For Ni4Si3Ge (R3), we search for the biaxial strain in the (10-10) plane that gives a density of 6.62 g/cm³, within 0.02 g/cm³, using PBE as implemented in SIESTA. We compute this quantity only at -3, -1.5, 0, +1.5 and +3 %.

The search begins at 0 %, which yields 6.73 g/cm³. With the current value too high, we turn to +3 %, because stretching a crystal usually lowers its density. This run yields 6.52 g/cm³. A straight line through the last two runs reaches the target at about +1.6 %. The nearest available setting, +1.5 %, gives 6.63 g/cm³. This result lies within the tolerance, and the search ends.